This brief records a search for the pressure that brings the volume per atom of K2Li2AsBr (R3m) to 32.53 Å³, to within 0.20 Å³, using r2SCAN as implemented in the unnamed plane-wave code. Only the settings 0, 0.5, 1 and 2 GPa are accessible to the calculations.

The run at 0 GPa returns 33.61 Å³.

At this stage the result is too high. It is known that pressure lowers the volume per atom. The search therefore moves to 0.5 GPa, where the value is 32.48 Å³. This lies within the tolerance, and the search ends here.